The share of Te replaced by S at which the film height of Sc2Te2Se (single layer) reaches 6.59 Å within 0.02 Å is sought. It is determined by PBEsol calculations with VASP. Calculations can be carried out only at 0, 33.3, 66.7, 83.3 and 100 %.

The first run, at 83.3 %, gives 6.40 Å. Since the result is too low and one run does not show the direction, 66.7 % is tried next. The result is 6.50 Å. The last step went the right way but not far enough, so 0 % is tried next. It gives 6.65 Å. Linear estimation from the last two runs gives about 27 %. The run is made at 33.3 %, the closest available, with the result 6.56 Å. The search ends without a match. The results for 0 % and 33.3 %, which are adjacent settings, bracket 6.59 Å, yet both fall outside the tolerance. 33.3 % comes closest, at 6.56 Å. Linear interpolation places the target at roughly 22 %.